**Selecting from crystals that contain strontium by their formation energy**

The aim is to find, among 14 crystals that contain strontium, a crystal whose formation energy is -1.62 eV/atom within 0.10 eV/atom. We calculate one candidate after another, using PBEsol in VASP 6.6.1. The following table summarises what earlier calculations tell us about the mean nearest-neighbour distance of each candidate.

```json
[
  {"candidate": "Sr2SnPbO6", "structure": "I4/m", "mean nearest-neighbour distance (Å)": 2.1752},
  {"candidate": "BaSrZrSnO6", "structure": "P4/mmm", "mean nearest-neighbour distance (Å)": 2.2222},
  {"candidate": "Ba3SrMg2P3Cl3", "structure": "Cm", "mean nearest-neighbour distance (Å)": 2.7326},
  {"candidate": "BaSrTi2O6", "structure": "Pmm2", "mean nearest-neighbour distance (Å)": 2.0778},
  {"candidate": "SrCaTaAlO6", "structure": "F-43m", "mean nearest-neighbour distance (Å)": 2.0669},
  {"candidate": "SrCaMn2O6", "structure": "P4/mmm", "mean nearest-neighbour distance (Å)": 2.0314},
  {"candidate": "Sr2FeBiO6", "structure": "Fm-3m", "mean nearest-neighbour distance (Å)": 2.0999},
  {"candidate": "BaSrGe", "structure": "half-Heusler", "mean nearest-neighbour distance (Å)": 3.3595},
  {"candidate": "Sr3Ti2SnO9", "structure": "P4/mmm", "mean nearest-neighbour distance (Å)": 2.1160},
  {"candidate": "Sr2ZrSnO6", "structure": "Amm2", "mean nearest-neighbour distance (Å)": 2.1886},
  {"candidate": "SrMgCuP2", "structure": "P3m1", "mean nearest-neighbour distance (Å)": 2.5758},
  {"candidate": "Sr2IrS2O2", "structure": "I4/mmm", "mean nearest-neighbour distance (Å)": 2.3439},
  {"candidate": "SrCu2O3", "structure": "Cmmm", "mean nearest-neighbour distance (Å)": 2.0111},
  {"candidate": "Sr2CaReS6", "structure": "I4/m", "mean nearest-neighbour distance (Å)": 2.5074}
]
```

Within crystals that contain strontium, earlier results show the mean nearest-neighbour distances and formation energies mostly rising together, with a larger mean nearest-neighbour distance usually meaning a higher formation energy. This is what guides our choice. Our first choice is Ba3SrMg2P3Cl3. Its formation energy is -1.36 eV/atom. The result is above the target, so we pick a crystal with a smaller mean nearest-neighbour distance. SrMgCuP2, at 2.5758 Å, gives -0.65 eV/atom. The rule of thumb fails for SrMgCuP2, whose result lies further from the target. So the mean nearest-neighbour distance is not all that counts. We continue. To bring the result down, we choose Sr2SnPbO6, whose mean nearest-neighbour distance is smaller at 2.1752 Å. The calculation gives -2.06 eV/atom. From the last two results, a straight line reaches the target at a mean nearest-neighbour distance of about 2.3002 Å. We take Sr2IrS2O2 (2.3439 Å), the nearest remaining candidate, and get -1.60 eV/atom. With this result inside the tolerance, the search has found its crystal after four runs.